The task is to find the pressure that gives CoPd3Si3Ge (Pm) a mean nearest-neighbour distance of 2.377 Å within 0.001 Å. Each run is a PBE calculation in SIESTA. We can run the calculations at 0, 2, 4 and 8 GPa and at no other setting.

A first calculation at 0 GPa returns 2.406 Å. So far the value is too high. The next setting follows from the fact that pressure usually brings the atoms closer together, which points to 2 GPa. Its result is 2.398 Å. A straight line through the last two runs reaches the target at about 7.3 GPa. The nearest available setting is 8 GPa, which gives 2.377 Å. That result is within the tolerance of the target, which ends the search.